Screening of crystals of space group P-3m1 for a target longitudinal speed of sound

Among 12 crystals of space group P-3m1, a crystal with a longitudinal speed of sound of 7.60 km/s (tolerance 0.10 km/s) was sought. Each candidate was calculated in turn with PBEsol in VASP 6.6.1.

Earlier calculations had given the following values of mean nearest-neighbour distance for the candidates.

| candidate | mean nearest-neighbour distance (Å) |
|---|---|
| Zr2Hf2CN3 | 2.27 |
| Al3Fe2Ni | 2.45 |
| CaMg2N2 | 2.21 |
| Ca2MgS3 | 2.72 |
| Ca3Sb2 | 3.15 |
| SrGa2H2 | 1.86 |
| Al3Pd2 | 2.53 |
| BaAl2C2 | 2.27 |
| Sr2MgS3 | 2.82 |
| VWC2 | 2.13 |
| Ba2MgS3 | 2.93 |
| Al3Cu2 | 2.46 |

Among crystals of space group P-3m1, earlier data showed mean nearest-neighbour distance and longitudinal speed of sound mostly moving in opposite directions: a larger mean nearest-neighbour distance usually meant a lower longitudinal speed of sound. Candidates were picked accordingly.

1. Run one was done for Ba2MgS3 and gave 4.47 km/s.
2. Since the value fell short of the target, VWC2 was chosen for its smaller mean nearest-neighbour distance of 2.13 Å. The result was 7.64 km/s.

This crystal matched the requirement, and the search ended after two runs.